This search goes through 10 crystals of three elements until one reaches a mean nearest-neighbour distance of 2.455 Å within 0.020 Å. Calculations use PET-OMAD-S+D3(BJ) in UPET 0.3.1, one candidate at a time. The mean atomic mass is available for each candidate beforehand:

```
candidate          mean atomic mass (u)
ScGaAs2 (P3m1)                    66.13
TaAsO4 (Cmmm)                     53.31
GaAl3N4 (P3m1)                    25.84
ZnSnO3 (R3c)                      46.42
Mo2TeS3 (Cm)                      69.28
AlGa2Sb3 (P3m1)                   88.62
ZnIn2Se4 (I-42m)                  87.27
GaIn2N3 (P3m1)                    56.90
Zn5Te3Se2 (I-4m2)                 86.76
Ga2SbP (P-4m2)                    73.05
```

Previous results for crystals of three elements show mean atomic mass and mean nearest-neighbour distance rising together in most cases, with a higher mean atomic mass usually paired with a larger mean nearest-neighbour distance. This guides the selection.

The search begins with ScGaAs2, whose mean nearest-neighbour distance is 2.482 Å.

Above the target, so the search turns to a lower mean atomic mass. TaAsO4, at 53.31 u, yields 1.996 Å.

The value falls short. GaIn2N3, with a higher mean atomic mass of 56.90 u, is tried next and gives 2.035 Å.

The search was aimed at 2.455 Å and is now closed without a result. Going by the results and the rule used to pick candidates, the mean atomic mass should lie between 56.90 u and 66.13 u. No untried candidate sits in that interval. The best approach came from ScGaAs2, with 2.482 Å.